Finding the pressure that gives NbWO5 (I4mm) a chosen volume per atom

This section records a search for the pressure at which the volume per atom of NbWO5 (I4mm) equals 17.85 Å³ to within 0.04 Å³. All runs used PBE in CP2K 2026.2. Only the settings 0, 1.5, 3, 4.5 and 6 GPa are open to calculation here.

My first run was at 0 GPa, and the result is 18.60 Å³. So far the value is too high. Since pressure lowers the volume per atom, I moved to 3 GPa, which gives 18.18 Å³. The linear estimate from the last two runs is about 5.4 GPa. I used 6 GPa, the nearest setting available, and it gives 17.77 Å³. The target lies between the results at 3 GPa and 6 GPa, so I ran 4.5 GPa, which lies between them. It gives 17.97 Å³. Between the adjacent settings 4.5 GPa and 6 GPa, the results bracket 17.85 Å³, but both miss it by more than the tolerance. The closest is 6 GPa, which gives 17.77 Å³. Interpolating linearly, I would expect 17.85 Å³ at about 5.4 GPa.